The goal is a net spin moment per atom of 0.55 μB, within 0.05 μB, found among 15 crystals of four elements. The net spin moment per atom of each candidate is calculated in turn with PBEsol in Quantum ESPRESSO. Here is the density of states near the Fermi level of each candidate, from earlier calculations.

| candidate | structure | DOS within 0.2 eV of the Fermi level (states/eV per atom) |
|---|---|---|
| CrInFeCu | P4mm | 0.91 |
| In2CuSnO6 | P-6m2 | 0.24 |
| MnCoCu2O4 | I-4m2 | 0.41 |
| V2CdSnO6 | R3 | 0.62 |
| MnCoNi3Pt3 | P-4m2 | 1.02 |
| La2FeSiO6 | P4/mmm | 0.21 |
| Nb2CrCN2 | Immm | 0.49 |
| Li2CoCuO4 | I-4m2 | 0.60 |
| MnNi2Pt3Ru2 | Cmmm | 1.49 |
| ScMnCoMo | P4mm | 0.90 |
| ScTaFeRu | P4mm | 0.36 |
| Ca2MnFeSi2 | P-4m2 | 0.64 |
| CoCu2SnSe4 | I-42m | 0.54 |
| Cr3PtTe3Se | P3m1 | 0.59 |
| TiTaPb2O6 | P4/mmm | 0.30 |

Earlier results for crystals of four elements show that those with a higher density of states near the Fermi level mostly have a larger net spin moment per atom. We use this to choose the next candidate. First up is In2CuSnO6, with a net spin moment per atom of 0.09 μB. The value falls short, so we pick Li2CoCuO4, with a higher density of states near the Fermi level of 0.60 states/eV per atom. Its result is 0.15 μB. Since the result is too low, we turn to CrInFeCu, which has a higher density of states near the Fermi level (0.91 states/eV per atom). It gives 1.29 μB. Drawing a straight line through the last two results, the target should lie near a density of states near the Fermi level of 0.71 states/eV per atom. The closest remaining candidate is Ca2MnFeSi2 (0.64 states/eV per atom), which gave 0.52 μB. That fits the target of 0.55 μB. The crystal is found after four runs.